**Finding the share of S replaced by Se that gives ZnS (zinc blende) a target lattice parameter a**

Target: a lattice parameter a of 5.528 Å for ZnS (zinc blende), within 0.010 Å. The share of S replaced by Se is varied. Runs use vdW-DF3-opt2 in Quantum ESPRESSO 7.5. Runs are available only at 0, 25, 50, 75 and 100 %.

Run 1 at 0 % gives 5.388 Å. The first run used the setting at the end of the range, and its value was too low. Only settings on one side remain. The next run uses 50 % and gives 5.530 Å. This is within the tolerance. The search ends.